**Crystals that contain tin: screening by Fermi velocity**

The aim is to find, among 13 crystals that contain tin, one with a Fermi velocity of 6.0 ×10⁵ m/s (tolerance 0.3 ×10⁵ m/s). Candidates are calculated one by one using PBE in VASP 6.6.1.

For each candidate, the mean nearest-neighbour distance is already known from earlier calculations and is given here.

```
candidate	mean nearest-neighbour distance (Å)
CdSnSe2 (P4/mmm)	2.9454
Ni2ReSn (Heusler)	2.6416
Hg2Sn (antifluorite)	3.0722
Cu2AgSn (P4/mmm)	2.7897
TaSn (P-3m1)	2.7759
Zn3Sn (I4/mmm)	2.9750
EuSnSbN (P3m1)	2.4145
TaGe2Sn (P3m1)	2.5732
GeSnPb2 (R3m)	2.8339
WSnC2 (P3m1)	2.0625
ZrGe2Sn (P-4m2)	2.6857
AuPtSn2 (P-3m1)	2.7841
SnPb3 (R3m)	2.9918
```

Earlier work on crystals that contain tin suggests that their mean nearest-neighbour distances and Fermi velocities mostly rise together, a larger mean nearest-neighbour distance going with a higher Fermi velocity. That guided the selection here.

1. A first calculation for ZrGe2Sn returns 3.5 ×10⁵ m/s.
2. The value is below the target, so CdSnSe2 is chosen for its larger mean nearest-neighbour distance of 2.9454 Å. Its result is 7.0 ×10⁵ m/s.
3. Draw a straight line through the last two results. It reaches the target near a mean nearest-neighbour distance of 2.8712 Å. The closest remaining candidate is GeSnPb2 (2.8339 Å), and it gives 5.9 ×10⁵ m/s.

That matches 6.0 ×10⁵ m/s closely enough, so the search stops after three runs.